## Data for crystals that contain caesium: locating a given formation energy

Which of 13 crystals that contain caesium has a formation energy of -0.41 eV/atom, within 0.10 eV/atom? To answer this, the formation energy is calculated for one candidate at a time with PET-MAD-S 1.6 in UPET 0.3.1.

For every candidate, the mean atomic mass is known in advance:

| candidate | structure | mean atomic mass (u) |
|---|---|---|
| Cs2AuPdF6 | Fm-3m | 68 |
| CsSbSe2 | P2/c | 103 |
| Cs2NaI3 | P-3m1 | 112 |
| Cs2CdPbH6 | Fm-3m | 59 |
| CsPbCl3 | Pnma | 89 |
| Cs2AlCuCl6 | Fm-3m | 57 |
| CsZnBi | P4/nmm | 136 |
| CsKF2 | P4/mmm | 53 |
| Cs2PtBr3F3 | Fmm2 | 84 |
| CsRbZrF6 | P-3m1 | 47 |
| Cs2AuSbCl6 | P4/mmm | 80 |
| Cs2AuSbBr6 | P4/mmm | 106 |
| CsRbZrF6 | P3m1 | 47 |

For crystals that contain caesium, previous results indicate that the mean atomic mass and the formation energy tend to rise together, a higher mean atomic mass mostly accompanying a higher formation energy. The next candidate is chosen with this in mind.

The first calculation, for Cs2AuSbBr6, yields -1.23 eV/atom.

Too low, so the search moves to a higher mean atomic mass. CsZnBi, at 136 u, yields -0.36 eV/atom.

Being within the tolerance, this crystal satisfies the search, and no further candidates are examined.